**Tuning the band gap of KBr (rock salt) by share of K replaced by Rb**

This section determines the share of K replaced by Rb for which the band gap of KBr (rock salt) is 4.329 eV within 0.006 eV. All runs use PBEsol in VASP. Runs are available at 0, 25, 50, 75 and 100 % and at no intermediate or further settings.

A first run at 100 % results in 4.218 eV.

With the first run at the edge of the range giving too low a value, the search could only move in one direction. 50 % was therefore used next and gave 4.229 eV.

Since the value moved toward the target but did not reach it, the next run is at 0 %, further in the same direction. It gives 4.328 eV.

This is sufficiently close to the target of 4.329 eV, so the search ends after three runs.